This search looked for a crystal among 9 point defects in crystals that contain arsenic whose change in volume per atom was 1.4 % to within 0.1 %. Each candidate was calculated separately with r2SCAN in VASP. The following values of distance to the site's neighbours, one per candidate, came from earlier calculations.

| candidate | crystal structure | defect | mean distance to neighbours (Å) |
|---|---|---|---|
| AlGa6As5P2 | R3m | 16.7% Se | 2.570 |
| CoAsS | P2_13 | 25% P | 2.265 |
| ZnSnAs2 | R3m | C-doped, cell of 28 atoms | 2.041 |
| Ga4In2SbAs5 | P3m1 | 6.67% Si | 2.414 |
| Ga3SbAs2 | P3m1 | S-doped, cell of 36 atoms | 2.487 |
| In4AsP3 | I-42m | Te-doped, cell of 32 atoms | 2.871 |
| Al5GaAs2P4 | Cm | Ge-doped, cell of 36 atoms | 2.436 |
| Al2Ga3As2P3 | Cm | Ge-doped, cell of 30 atoms | 2.446 |
| Al4GaSb2As3 | Imm2 | Pb-doped, cell of 30 atoms | 2.829 |

Earlier results for point defects in crystals that contain arsenic showed that those with a larger distance to the site's neighbours mostly had a larger change in volume per atom. This guided the choice of candidates. The search began with Pb-doped Al4GaSb2As3, whose change in volume per atom came out as 2.7 %. The value was too high. The search moved to a smaller distance to the site's neighbours with AlGa6As5P2 with 16.7% Se (2.570 Å), which gave 1.4 %. Its result lay close enough to the target of 1.4 %, so this was the crystal that was looked for.